Target: a density of 10.737 g/cm³ for Hf2TiMoN4 (R3m), to within 0.010 g/cm³, by varying the biaxial strain in the (11-20) plane. Calculations were done with PET-OMAD-S in UPET 0.3.1. Calculations can only be run at the following settings: 0, +0.75, +1.5 and +2.25 %.

A first calculation at 0 % yields 11.013 g/cm³. The current value is too high. As stretching a crystal usually lowers its density, +1.5 % is the sensible next step, and it gives 10.831 g/cm³. Linearly, the target should lie near +2.27 %. The closest setting available is +2.25 %, and it gives 10.736 g/cm³. That is within the tolerance of the target, so the search stops here.